We look for the pressure that brings the effective hole mass of NbVO5 (Cm) to 1.885 mₑ, with a tolerance of 0.030 mₑ. Each run uses PBE in CP2K 2026.2. You can run the calculation only at 0, 4, 8, 12 and 16 GPa.

A first calculation at 0 GPa gives 2.372 mₑ.

The first value is too high, and the setting behind it already lies at the edge of the range. The remaining candidates all lie on one side, and 8 GPa comes next. It yields 1.972 mₑ.

The result approaches the target without reaching it, so 12 GPa comes next and gives 1.889 mₑ.

That meets the target within the tolerance. The search ends here, after three runs.

Here are all the runs so far, listed in the order in which they were done.

| pressure (GPa) | hole mass (mₑ) |
|---|---|
| 0 | 2.372 |
| 8 | 1.972 |
| 12 | 1.889 |